For SrIF (single layer), we look for the share of Sr replaced by Ba that brings the mean nearest-neighbour distance to 3.03 Å, within 0.01 Å. Each run uses MACE-MPA-0 in MACE. We can only run calculations at 0, 25, 50, 75 and 100 %, so those are the settings we have to work with.

At 50 %, our first calculation gives 2.89 Å. That is too low, and one run doesn't tell us which way to go, so we try 75 % next, which gives 2.92 Å. We're heading the right way and need to go further, so we run 100 % and get 3.03 Å. The run at 100 % gives 3.03 Å, and that meets the target.